Among 11 crystals that contain yttrium, find one with a formation energy of -2.1144 eV/atom (tolerance 0.1000 eV/atom). Calculations: PBE in the unnamed code, one candidate per run.

For all candidates the mean atomic mass is known already:

```
candidate  structure  mean atomic mass (u)
YGaIn2Sb4       Pmm2                109.41
Y2Sc3GaN6       C2/m                 38.87
YNi2Ge2       I4/mmm                 70.31
LiYTa       P6_3/mmc                 92.27
Y2InTl5       I4/mmm                164.32
YNbBe2Ge2      P-3m1                 57.52
LuYTi2O6      P4/mmm                 45.56
Y2CN            R-3m                 50.96
KYCr2O6       P4/mmm                 32.80
La2YAlO6          Pm                 48.97
CsYMg8          C2/m                 41.63
```

Among crystals that contain yttrium, those with a higher mean atomic mass have mostly had a higher formation energy in earlier results. That guides which candidate to try.

Y2CN goes first and gives a formation energy of -0.8289 eV/atom.

Since the value is too high, the next candidate is Y2Sc3GaN6, whose mean atomic mass is lower (38.87 u). Result: -1.4234 eV/atom.

Too high. A lower mean atomic mass should help, so KYCr2O6 (32.80 u) comes next and yields -2.2374 eV/atom.

Result: nothing found. To reach -2.1144 eV/atom, the crystal would need a mean atomic mass in the range 32.80 u to 38.87 u, judging by the runs so far and the search rule. None of the candidates not yet tried lies there. The closest was KYCr2O6, with -2.2374 eV/atom.